Objective: an in-plane stress of 4.20 GPa ± 1.00 GPa for W3Mo2 (C2/m), reached by adjusting the biaxial strain in the (010) plane. Method: EAM, run in LAMMPS. The search is confined to -2, -1, +1 and +2 %, since runs are possible at these settings only.

Run 1 at -1 %: -5.40 GPa. The result so far is too low, and more stretching needs more tensile stress. On that basis the search continues with +2 %, which returns 9.24 GPa. The last two runs, joined by a straight line, point to roughly +1.0 %. Run at +1 %: 4.85 GPa. That meets the target of 4.20 GPa within the set tolerance, so no further runs are needed.

For reference, the following table gives every run made so far, in chronological order.

| strain (%) | in-plane stress (GPa) |
|---|---|
| -1 | -5.40 |
| 2 | 9.24 |
| 1 | 4.85 |